### Dependence of the mean nearest-neighbour distance of Al2AsP (Pmn2_1) on share of Al replaced by Ga

At which share of Al replaced by Ga does the mean nearest-neighbour distance of Al2AsP (Pmn2_1) come to 2.3903 Å, within 0.0007 Å? This is determined from PBEsol calculations carried out in VASP. Runs can be performed at 0, 25, 50, 75 and 100 % and at no other settings.

Starting at 25 %, the calculation returns 2.3866 Å. As the result is too low and its dependence on the setting is not yet known, a second run follows at 0 %, which yields 2.3899 Å. Since this is within the tolerance, the search terminates here, having required two runs.